**LuCrO3 (Pnma): mean nearest-neighbour distance controlled by pressure**

We look for the pressure that brings the mean nearest-neighbour distance of LuCrO3 (Pnma) to 2.0050 Å, within 0.0010 Å, using PET-OMat-S+D3(BJ) calculations in UPET. Runs are possible only at the following settings: 0, 3, 6 and 9 GPa.

At 0 GPa the first run gives 2.0312 Å. So far the value is too high, and pressure usually brings the atoms closer together. Hence the next run uses 6 GPa. Result: 2.0131 Å. A linear estimate from the last two runs gives about 8.7 GPa. The next run uses the nearest setting, 9 GPa, and gives 2.0044 Å. The result is close enough to 2.0050 Å, and the search is complete after three runs.